### Biaxial strain in the (001) plane as a means of fixing the mean nearest-neighbour distance of Si2GeN4 (Imma)

Aim: to find the biaxial strain in the (001) plane at which the mean nearest-neighbour distance of Si2GeN4 (Imma) reaches 1.8175 Å, within 0.0010 Å. Method: PBE calculations in VASP. The protocol allows calculations at -2.4, -1.6, -0.8 and 0 % and at no intermediate or further settings.

The first run is made at 0 % and gives 1.8379 Å. The current result is too high. It is known that stretching a crystal usually moves its atoms apart, so the search moves to −0.8 %, where the value is 1.8325 Å. The last two runs, joined by a straight line, place the target at about −3.02 %. At −2.4 %, the nearest setting available, the result is 1.8172 Å. At −2.4 %, with 1.8172 Å, the target is met. The search took three runs.

The following table lists the runs in full, in the order in which they were done.

| strain (%) | mean nearest-neighbour distance (Å) |
|---|---|
| 0 | 1.8379 |
| −0.8 | 1.8325 |
| −2.4 | 1.8172 |